Our aim was to tune the thickness of a film with (111) faces until the minimum direct gap of Li2Te (antifluorite) came within 0.01 eV of 3.15 eV. All runs were done in VASP 6.6.1 with PBEsol. Our choice was restricted to the settings we could actually run, which were 3.7, 7.4, 11.2 and 14.9 Å.

The first run, at 11.2 Å, gives 3.08 eV. The result is too low. With only one point the direction is unclear, so we checked 3.7 Å as well: 3.15 eV. That lies within the tolerance of the target, so no more runs are needed.